Selecting among crystals that contain nitrogen by bulk modulus

Among 12 crystals that contain nitrogen, we seek one with a bulk modulus of 68.37 GPa, allowing a deviation of 9.00 GPa. Each candidate is calculated separately with PBE, using the unnamed code. The following table lists the candidates together with their formation energy, which earlier calculations had already provided.

| candidate | structure | formation energy (eV/atom) |
|---|---|---|
| InAlN2 | R-3m | -0.2819 |
| Ti2Nb3N5 | R-3m | -1.2729 |
| SiGe3Sn2N8 | Pm | 0.0261 |
| Sr4In2PN | Amm2 | -0.5671 |
| Hf3TiC2N2 | P4mm | -1.3305 |
| Zr2HfTa3N6 | P-62m | -1.3491 |
| ScInN2 | P4/nmm | -0.7479 |
| MgGeN2 | R3m | -0.3357 |
| AlIn6BP6N2 | Imm2 | -0.0969 |
| Ta2N | P-31m | -0.9062 |
| In4P3N | P-43m | -0.0554 |
| Sc6In2CN | Fm-3m | -0.9232 |

Among crystals that contain nitrogen, earlier results indicate that a higher formation energy mostly goes with a lower bulk modulus, so the search was steered by the formation energy of each candidate.

The search starts with AlIn6BP6N2, whose bulk modulus comes out at 79.10 GPa. To bring the value down, the search turns to In4P3N, which has a higher formation energy of -0.0554 eV/atom. Its result is 69.05 GPa. This crystal is the one that was looked for, and the search stopped here.